### The band gap of crystals of space group I-4: looking for a target value

The question in this section is which of 10 crystals of space group I-4 has a band gap of 1.643 eV, to within 0.090 eV. The band gap was calculated one candidate at a time with r2SCAN in GPAW 26.7.0.

The volume per atom of each candidate is already known from earlier calculations and is listed in the table below.

```
candidate	volume per atom (Å³)
Ga2HgTe4	32.6
BaZrHfPbO6	14.4
KGa2AuTe4	33.1
In2CdSe4	29.2
Ga2HgS4	23.1
InCu2BS4	17.5
MgHgPb2As4	29.6
In2CdS4	26.0
ZnCuAgGeS4	20.0
Ga2HgSe4	26.2
```

Earlier results for crystals of space group I-4 show that those with a larger volume per atom mostly have a smaller band gap, and this was used to guide the choice of candidates.

The calculation for MgHgPb2As4, the first candidate, gives 0.000 eV. Since the result is too low, I moved to InCu2BS4, whose volume per atom is smaller at 17.5 Å³, and this gives 1.542 eV. Based on a straight line through the last two results, the volume per atom needed is about 16.7 Å³. The closest remaining candidate is BaZrHfPbO6 (14.4 Å³), giving 3.809 eV. The search therefore ended without a match. On the basis of the results so far and the rule guiding the search, the crystal being sought should have a volume per atom between 14.4 Å³ and 17.5 Å³, yet none of the untried candidates falls within that range. The closest result was that of InCu2BS4, at 1.542 eV.